Problem: which of 12 crystals of space group C2 that contain sulfur has a band gap of 0.404 eV, within 0.060 eV? The band gap is calculated with rev-vdW-DF2 in VASP, one candidate at a time. The formation energy of each candidate is known from earlier calculations:

| candidate | formation energy (eV/atom) |
|---|---|
| MnH4SCl2O | −0.764 |
| MnNiAs2S6 | −0.303 |
| Pt2SnSe4S2 | −0.417 |
| VCuP2S6 | −0.476 |
| CuMoP2S6 | −0.343 |
| FeCoP2S6 | −0.329 |
| TiZnAs2S8 | −0.467 |
| MnFeP2S6 | −0.390 |
| MgSnP2S6 | −0.645 |
| MnNiSb2S6 | −0.329 |
| CrCuP2S6 | −0.440 |
| MnCrP2S6 | −0.470 |

To choose the next candidate, use the trend seen earlier for crystals of space group C2 that contain sulfur: those with a higher formation energy mostly have a smaller band gap.

The first candidate is MnNiSb2S6, with a band gap of 0.000 eV. The result lies below the target, so CrCuP2S6, whose formation energy is lower at −0.440 eV/atom, is tried. It gives 0.658 eV. By a linear estimate from the last two results, the target lies at a formation energy near −0.397 eV/atom. Closest among the rest is MnFeP2S6, at −0.390 eV/atom, which gives 0.000 eV. The straight line through the last two points meets the target at a formation energy near −0.421 eV/atom. The candidate closest to this is Pt2SnSe4S2 (−0.417 eV/atom): 0.501 eV. Final answer: not found. The search aimed at 0.404 eV and was guided by a rule which, with the results in hand, puts the required formation energy between −0.417 eV/atom and −0.390 eV/atom. Every untried candidate lies outside this range. Over the four runs, the closest result was 0.501 eV, for Pt2SnSe4S2.